Goal of this workflow: among 14 crystals of the CdI2 type, find one whose maximum zone-centre phonon frequency without LO shift is within 10 cm⁻¹ of 687 cm⁻¹. The candidates are calculated one at a time in the unnamed code at the r2SCAN+D3(BJ) level.

Earlier calculations give the mean nearest-neighbour distance of all candidates, collected in the following table.

\begin{tabular}{lr}
\hline
candidate & mean nearest-neighbour distance (Å) \\
\hline
CdCl2 & 2.639 \\
SiS2 & 2.301 \\
HfTe2 & 2.881 \\
NiSe2 & 2.381 \\
MgI2 & 2.921 \\
TaO2 & 2.066 \\
PtSe2 & 2.513 \\
MgCl2 & 2.497 \\
PtS2 & 2.387 \\
NiO2 & 1.856 \\
HfS2 & 2.540 \\
HfO2 & 2.096 \\
SiTe2 & 2.709 \\
SnS2 & 2.569 \\
\hline
\end{tabular}

For crystals of the CdI2 type, earlier calculations suggest that as mean nearest-neighbour distance rises, maximum zone-centre phonon frequency without LO shift tends to fall. The choice of the next candidate follows this trend.

We start with CdCl2, which gives 231 cm⁻¹.

Too low, so we pick a candidate with a smaller mean nearest-neighbour distance. NiO2 has 1.856 Å and gives 683 cm⁻¹.

This crystal meets the target within the tolerance. The search took two runs in total.